Which of 15 point defects in crystals that contain indium has a defect formation energy of 4.63 eV, within 0.30 eV? Candidates are calculated one at a time with MACE-MPA-0 in MACE 0.3.16.

Earlier calculations already give the outward shift of the neighbours of every candidate, listed below.

| candidate | crystal structure | defect | mean outward shift of neighbours (Å) |
|---|---|---|---|
| Sc2GaIn2N5 | Cm | In-on-Sc antisite (site 1 of 2), cell of 30 atoms | 0.0 |
| Sc5AlInN7 | Cm | Sc vacancy (site 4 of 5), cell of 27 atoms | 0.1 |
| Al2Ga4InSb7 | Cm | Ga vacancy (site 4 of 4), cell of 27 atoms | -0.3 |
| AlInCdO4 | Cm | In vacancy, −1.6% biaxial strain in the (11-20) plane, cell of 27 atoms | 0.2 |
| YScInN3 | Imm2 | Sc-on-Y antisite, cell of 30 atoms | -0.1 |
| AlInCu2O4 | C2/m | In vacancy, −0.5% biaxial strain in the (001) plane, cell of 31 atoms | 0.1 |
| LuInAu2 | Heusler | Lu-on-Au antisite, cell of 32 atoms | 0.2 |
| In6Sb2As3P | P3m1 | As-on-In antisite (site 1 of 6), cell of 36 atoms | -0.1 |
| AlInSbAs | Pmm2 | Al vacancy, cell of 31 atoms | -0.2 |
| ZnIn2S4 | – | Zn vacancy, sheet, cell of 27 atoms | 0.7 |
| In5CuO8 | F-43m | In vacancy (6-fold site), cell of 27 atoms | 0.2 |
| ScInN2 | P4/mmm | In-on-Sc antisite, cell of 32 atoms | 0.0 |
| ScAl2InO6 | R3 | Al vacancy (site 2 of 2), cell of 39 atoms | 0.2 |
| Al2GaInN4 | Cm | Ga vacancy (site 2 of 2), cell of 31 atoms | 0.3 |
| ScInCu2O4 | P-3m1 | In-on-Sc antisite, cell of 32 atoms | 0.1 |

Guiding the choice: in earlier results for point defects in crystals that contain indium, those with a larger outward shift of the neighbours mostly had a higher defect formation energy.

For the In vacancy in AlInCdO4, the first candidate, the calculated defect formation energy is 7.56 eV. With the value too high, the In-on-Sc antisite in Sc2GaIn2N5 comes next for its smaller outward shift of the neighbours of 0.0 Å, and it gives 4.57 eV. That matches the target within tolerance, and the search ends with this crystal.